**Choosing the strain along [0001] under uniaxial stress for a set mean nearest-neighbour distance in In2AsP (R3m)**

Wanted is the strain along [0001] under uniaxial stress at which the mean nearest-neighbour distance of In2AsP (R3m) comes to 2.566 Å, give or take 0.001 Å. The answer comes from calculations with PET-OMAD-S in UPET. Results can be obtained at -1, -0.5, 0, +0.5 and +1 % only.

At 0 %, the first calculation gives 2.569 Å.
So far the value is too high. It is known that stretching a crystal usually moves its atoms apart. This points to -1 % as the next setting. The result is 2.563 Å.
A linear estimate from the last two runs puts the target at about -0.50 %. The closest setting on offer is -0.5 %. It gives 2.566 Å.
This is within the tolerance of the target. The search ends with three runs in total.

All runs are listed below in the order they were made.

| strain (%) | mean nearest-neighbour distance (Å) |
|---|---|
| 0 | 2.569 |
| -1 | 2.563 |
| -0.5 | 2.566 |